### Search among crystals of space group P4mm for a specified value of the basal-plane phonon-limited resistivity at 300 K

Which of 10 crystals of space group P4mm has a basal-plane phonon-limited resistivity at 300 K of 36 μΩ cm, to within 1 μΩ cm, is determined by calculating one candidate after another with r2SCAN in the unnamed plane-wave code. Earlier calculations provide the Drude plasma energy of every candidate, as summarised in the table below.

\begin{tabular}{lr}
\hline
candidate & Drude plasma energy (eV) \\
\hline
TiTaV2Ge2 & 3.52 \\
ZrTaV2Ge2 & 3.43 \\
TiMoGe2 & 5.17 \\
TiTaAlW & 3.03 \\
Al3NiIrRu & 4.66 \\
TiWGe2 & 5.27 \\
Al3NiCuIr & 4.55 \\
Ni2Pd2SiGe & 3.56 \\
TiTaAlMo & 3.07 \\
Al3NiPtRu & 5.35 \\
\hline
\end{tabular}

For crystals of space group P4mm, a higher Drude plasma energy has been found in earlier results to go mostly with a lower basal-plane phonon-limited resistivity at 300 K, and the selection was guided accordingly. The first candidate is Ni2Pd2SiGe, for which a basal-plane phonon-limited resistivity at 300 K of 11 μΩ cm is obtained. This result is too low, so a crystal with a lower Drude plasma energy is taken next: TiTaAlW, with a Drude plasma energy of 3.03 eV. It gives 45 μΩ cm. Assuming a linear relation between the last two points, the target corresponds to a Drude plasma energy of roughly 3.17 eV. Among the candidates left, TiTaAlMo is closest at 3.07 eV, and it yields 36 μΩ cm. This is within the tolerance of the target, 36 μΩ cm, and this crystal is therefore identified as the one sought. The search ended after three runs.